# Finding the biaxial strain in the (10-10) plane that sets the strain normal to the plane of MnFe2 (CdI2 type)

At which biaxial strain in the (10-10) plane does the strain normal to the plane of MnFe2 (CdI2 type) reach -0.992 %, within 0.100 %? Calculations with MEAM in LAMMPS answer this. Only the values -1.5, -0.75, +0.75 and +1.5 % can be sampled in the calculations.

The first run, at -1.5 %, gives 1.105 %. The value so far is too high. We know that a crystal that is stretched in a plane usually gets thinner across it. The next run therefore used -0.75 %. It gave 0.537 %. A straight line through the last two runs reaches the target at about +1.27 %. The nearest available setting is +1.5 %, which gives -0.974 %. The result is within the tolerance, so the search stops. In total we made three runs.